At which pressure does the mean nearest-neighbour distance of SiGe (zinc blende) reach 2.362 Å, to within 0.002 Å? Calculations with LDA in the unnamed plane-wave code answer the question. The available runs cover 0, 2, 4 and 6 GPa and nothing in between.

We start at 0 GPa and obtain 2.380 Å. The value so far is too high. Since pressure usually brings the atoms closer together, the next setting to try is 4 GPa, which gives 2.347 Å. A straight line through the last two runs reaches the target at about 2.2 GPa. The nearest available setting is 2 GPa, which gives 2.363 Å. The value meets the target of 2.362 Å within the tolerance. The search is complete after three runs.